At which thickness of a film with (001) faces does the surface energy of NbIrGe (Pnma) reach 1.91 J/m², within 0.02 J/m²? This is answered with PBE calculations in VASP. Runs are available only at 3.7, 7.5, 11.2 and 14.9 Å.

The search begins at 11.2 Å, with a result of 2.29 J/m². The value is too high, and one run does not show the direction. A second run at 7.5 Å gives 2.20 J/m².

The value moved toward the target without reaching it, so the next run goes further, to 3.7 Å. It gives 1.91 J/m². The target is 1.91 J/m², and this result is within tolerance. The search ends after three runs.

Complete run log, in sequence:

```json
[
  {"thickness (Å)": 11.2, "surface energy (J/m²)": 2.29},
  {"thickness (Å)": 7.5, "surface energy (J/m²)": 2.20},
  {"thickness (Å)": 3.7, "surface energy (J/m²)": 1.91}
]
```